### Searching crystals of space group Amm2 for a wanted band gap

Out of 13 crystals of space group Amm2, we want the one with a band gap of 1.646 eV, within 0.100 eV. Calculations use r2SCAN in the unnamed plane-wave code and treat one candidate at a time.

Before starting, it helps to collect what earlier calculations tell us about the formation energy of each candidate:

```
candidate	formation energy (eV/atom)
CsCN	-0.42
BaCaTi2O6	-3.40
ZrTi2VSi8	-0.48
SiPN3	-0.75
Mg5Al3	0.02
Ba4Bi2PN	-0.79
Hf3WSi8	-0.36
Ga4AsP3	-0.50
Ti2Al5Ag	-0.31
MgZn7O8	-1.78
AlGa2InAs4	-0.46
Mg2ZnHgO4	-1.83
Rh3OsB8	-0.14
```

Previous results for crystals of space group Amm2 indicate that the band gap is mostly smaller when the formation energy is higher. That helps us choose among the candidates.

Starting with SiPN3, we find a band gap of 1.850 eV.

The value exceeds the target. Next is Ga4AsP3, with a higher formation energy, namely -0.50 eV/atom. The calculation gives 1.672 eV.

We have found the crystal we were looking for, after two runs.